## Selecting from zirconium vacancies by defect formation energy

This search aims to identify, among 8 zirconium vacancies, one whose defect formation energy equals 15.534 eV within 0.100 eV. The defect formation energy of each candidate is computed individually with SevenNet-0 in SevenNet.

For each candidate, the outward shift of the neighbours has already been calculated. The values are as follows.

| candidate | crystal structure | defect | mean outward shift of neighbours (Å) |
|---|---|---|---|
| Zr3CN | R3c | Zr vacancy, cell of 29 atoms | 0.163 |
| Zr2Hf3N5 | R-3m | Zr vacancy, cell of 29 atoms | 0.078 |
| ZrTiSi4 | Amm2 | Zr vacancy, cell of 29 atoms | -0.104 |
| Zr3Hf2CN4 | R3m | Zr vacancy (site 1 of 3), cell of 29 atoms | 0.104 |
| ZrRu2 | P6_3/mmc | Zr vacancy, cell of 35 atoms | -0.026 |
| Zr3HfTi2N6 | P-3m1 | Zr vacancy (site 1 of 2), cell of 47 atoms | 0.052 |
| Zr2HfTiO8 | P-42m | Zr vacancy, cell of 23 atoms | 0.211 |
| ZrTiNO | R3m | Zr vacancy, cell of 27 atoms | 0.042 |

Earlier results show a trend for zirconium vacancies: those with a larger outward shift of the neighbours mostly have a higher defect formation energy. Candidates are chosen with this in mind. For the Zr vacancy in ZrRu2, the first candidate, the result is 2.083 eV. As the value is too low, a candidate with a larger outward shift of the neighbours is selected, namely the Zr vacancy in Zr2HfTiO8, with 0.211 Å. Its result is 15.555 eV. The target is met by the Zr vacancy in Zr2HfTiO8, with 15.555 eV, after two runs.